Target for this search: a longitudinal speed of sound of 3.6 km/s, within 0.1 km/s, among 14 crystals of space group Amm2. The candidates are calculated one by one with Stillinger-Weber in LAMMPS 22 Jul 2025.

The following table gives the known mean atomic mass of each candidate.

| candidate | mean atomic mass (u) |
|---|---|
| ZnCd2HgS4 | 77 |
| Zn4TeS3 | 61 |
| Cd4TeSeS2 | 90 |
| Zn3CdTe2SeS | 84 |
| Zn4TeSeS2 | 67 |
| ZnCd3Te2Se2 | 102 |
| Cd4SeS3 | 78 |
| Cd4Te2SeS | 102 |
| Cd2Hg2TeSeS2 | 112 |
| Hg4TeSeS2 | 134 |
| Zn4TeSe3 | 78 |
| Cd4Te3Se | 114 |
| Zn2Cd2TeSeS2 | 78 |
| ZnCd3TeSe2S | 90 |

Earlier results for crystals of space group Amm2 show that those with a higher mean atomic mass mostly have a lower longitudinal speed of sound. This trend guides the choice of candidates here.

For ZnCd2HgS4, the first candidate, the calculation gave 4.5 km/s. The value lies above the target. The next calculation was for ZnCd3Te2Se2, which has a higher mean atomic mass (102 u), and the result was 3.8 km/s. The straight line through the two latest results met the target at a mean atomic mass of about 109 u, and Cd2Hg2TeSeS2, at 112 u, was the nearest candidate left. It gave 3.6 km/s. The result matches the target of 3.6 km/s, so this is the crystal that was looked for. The search took three runs.